## A target lattice parameter a among crystals of space group R3c that contain oxygen

Task: find, among 13 crystals of space group R3c that contain oxygen, a crystal whose lattice parameter a is 4.973 Å (tolerance 0.010 Å). Method: rigid-ion Morse, program: LAMMPS, one candidate per run.

The table below gives the known mean atomic mass of each candidate.

```
candidate  mean atomic mass (u)
MnSnO3                    44.33
ZrZnO3                    40.92
ScAlO3                    23.99
ZnSnO3                    46.42
NiSnO3                    45.08
TiMnO3                    30.16
CoSnO3                    45.13
MgTiO3                    24.03
ZnSiO3                    28.29
MgSnO3                    38.20
MgSiO3                    20.08
TiZnO3                    32.25
TiNiO3                    30.91
```

In earlier results for crystals of space group R3c that contain oxygen, the mean atomic mass and the lattice parameter a mostly rise together: a higher mean atomic mass, a larger lattice parameter a. This trend guides the search among the candidates. The first candidate is ZrZnO3. Its lattice parameter a comes out at 5.260 Å. Since the value exceeds the target, we move to a lower mean atomic mass and take ScAlO3, whose mean atomic mass is 23.99 u. The result is 5.054 Å. The value is above the target. The next candidate, MgSiO3, has a lower mean atomic mass of 20.08 u and yields 4.922 Å. After three runs, the search stops here. The rule and the results so far place the mean atomic mass of the wanted crystal between 20.08 u and 23.99 u. No untried candidate has a mean atomic mass in that range. The closest value came from MgSiO3, with 4.922 Å.